**Selecting a crystal with a target minimum direct gap from crystals with the rock-salt structure**

We searched 10 crystals with the rock-salt structure for a crystal whose minimum direct gap equals 10.91 eV to within 0.30 eV, calculating one candidate at a time with G0W0@PBE in VASP. Prior to these calculations, the structures were relaxed with LDA.

The following table gives the mean atomic mass of each candidate, which was available beforehand.

| candidate | mean atomic mass (u) |
|---|---|
| BaS | 85 |
| MgO | 20 |
| RbF | 52 |
| LiF | 13 |
| SrSe | 83 |
| CaTe | 84 |
| NaF | 21 |
| CaS | 36 |
| KF | 29 |
| CaSe | 60 |

Earlier results for crystals with the rock-salt structure had shown a tendency for those with a higher mean atomic mass to have a smaller minimum direct gap, and the search made use of this.

Starting with CaTe, we obtained 3.91 eV.

The value was below the target. A crystal with a lower mean atomic mass, KF at 29 u, was calculated next and yielded 10.30 eV.

According to a linear estimate, the target corresponded to a mean atomic mass of about 24 u. The next candidate was NaF (21 u), which gave 11.10 eV.

With this result, the crystal that was looked for had been found.